Candidate by candidate, PET-OMAD-S calculations in UPET 0.3.1 test 12 crystals of space group Cm that contain nitrogen for a Debye temperature within 20 K of 477 K. For each candidate, the table lists the mean atomic mass, which is known beforehand.

| candidate | mean atomic mass (u) |
|---|---|
| B2PN | 16.65 |
| YScIn4N6 | 56.43 |
| Y2Sc4InN7 | 40.75 |
| MgHfAl4N6 | 32.90 |
| Al2In4PN5 | 51.19 |
| TiWN | 81.90 |
| AlGaIn3N5 | 51.12 |
| Al4Ga4P7N | 38.60 |
| Zr3Hf5N8 | 79.89 |
| Sc3AlGaN5 | 30.16 |
| YGa4InN6 | 47.22 |
| Zr2HfN3 | 67.16 |

In earlier results for crystals of space group Cm that contain nitrogen, candidates whose mean atomic mass is higher mostly have a Debye temperature that is lower. This guides which one the search tries.

We begin with AlGaIn3N5, which gives 454 K.

Too low. We turn to Y2Sc4InN7, whose mean atomic mass is lower at 40.75 u, and obtain 673 K.

To bring the value down, we try YGa4InN6, with a mean atomic mass of 47.22 u, which is higher. It returns 459 K.

That matches the target of 477 K, and the search ends after three runs.